This section describes a search over 11 films that contain cadmium. The target is a surface energy of 0.247 J/m², with a tolerance of 0.020 J/m², and each surface energy is computed with r2SCAN in VASP 6.6.1, one candidate at a time. We start from results that are already available. Earlier calculations give the following values of mean nearest-neighbour distance for the candidates.

```
candidate          crystal structure    film  mean nearest-neighbour distance (Å)
V2CdO6(010)                     C2/m   5.4 Å                                1.744
ZnBeCdSe3(11-20)                P3m1   7.9 Å                                2.339
ZnCdSe2(010)                  Pmc2_1  21.6 Å                                2.501
CsCdBr3(10-10)              P6_3/mmc  13.2 Å                                2.975
MgCdSe2(11-20)                   R3m   8.6 Å                                2.546
Zn2CdSe3(11-20)                 P3m1   6.1 Å                                2.440
ZnCd4Te5(11-20)                  R3m   9.1 Å                                2.738
CaCd2C3N6(010)                  C2/m   5.3 Å                                1.481
CdHg4Te5(100)                  I-4m2   9.2 Å                                2.781
Cs2MgCdBr6(10-10)              P-3m1  13.1 Å                                2.901
CdCu2GeSe4(100)                I-42m  14.3 Å                                2.387
```

In films that contain cadmium, as earlier results show, the surface energy mostly decreases as the mean nearest-neighbour distance becomes larger. This served as our guide in the search. First we calculate MgCdSe2(11-20) and obtain 0.440 J/m². The result is above the target. We therefore pick CsCdBr3(10-10), whose mean nearest-neighbour distance is larger at 2.975 Å, and obtain 0.097 J/m². A linear estimate from the last two results gives a mean nearest-neighbour distance of about 2.787 Å. The closest remaining candidate is CdHg4Te5(100), at 2.781 Å. It gives 0.174 J/m². The result is below the target. We therefore pick ZnCd4Te5(11-20), whose mean nearest-neighbour distance is smaller at 2.738 Å, and obtain 0.250 J/m². Since this crystal meets the target, we stop here.